The task is to find, among 11 crystals that contain aluminium, one with a formation energy of -0.983 eV/atom ± 0.070 eV/atom. Candidates are calculated one after another with PET-OMAD-S+D3(BJ) in UPET 0.3.1.

The following values of volume per atom come from earlier calculations on the candidates.

\begin{tabular}{lrr}
\hline
candidate & structure & volume per atom (Å³) \\
\hline
Al2SeS & R3m & 21.81 \\
Al2InN3 & P3m1 & 11.86 \\
AlCuS2 & I-42d & 17.54 \\
Zn3Al2N4 & C2/c & 13.51 \\
Sc2AlInN4 & P4mm & 10.66 \\
AlGa2As3 & Imm2 & 22.11 \\
AlIn4Sb3As2 & R3m & 29.79 \\
YSc2AlN4 & Cm & 11.04 \\
Y2Sc4AlN7 & I4mm & 11.56 \\
Al4B4SbAsP6 & Imm2 & 16.29 \\
Al5GaP4N2 & Cm & 16.17 \\
\hline
\end{tabular}

A guide for the search comes from earlier results for crystals that contain aluminium. Within this group, a larger volume per atom mostly goes with a higher formation energy.

Candidate 1 is Zn3Al2N4, giving -0.557 eV/atom.

Since the value is too high, the next crystal should have a smaller volume per atom. The choice is YSc2AlN4, at 11.04 Å³, and it yields -1.857 eV/atom.

Assuming a linear relation through the last two results, the target corresponds to a volume per atom of about 12.70 Å³. The remaining candidate closest to this is Al2InN3, with a volume per atom of 11.86 Å³, and it yields -0.951 eV/atom.

With this the search is complete. This crystal meets the target of -0.983 eV/atom within the tolerance.